**Tuning the uniaxial stress of SiGe2Sn (R3m) by varying the strain along [0001] under uniaxial stress**

We look for the strain along [0001] under uniaxial stress that brings the uniaxial stress of SiGe2Sn (R3m) to 1.56 GPa, with a tolerance of 0.20 GPa, using PET-MAD-S 1.6 calculations in UPET. Calculations are possible at -1.6, -0.8, +0.8 and +1.6 %, but not at any setting in between.

Starting at −1.6 %, we obtain −1.72 GPa.

The current value is too low, and more stretching needs more tensile stress. This points towards +0.8 %, where the result is 0.86 GPa.

A straight line through the last two runs reaches the target at about +1.45 %. The nearest available setting is +1.6 %, which gives 1.69 GPa.

This result is close enough to the target, so no further runs are needed.

The following table gathers the runs described above, listed in the order they were done.

| strain (%) | uniaxial stress (GPa) |
|---|---|
| −1.6 | −1.72 |
| 0.8 | 0.86 |
| 1.6 | 1.69 |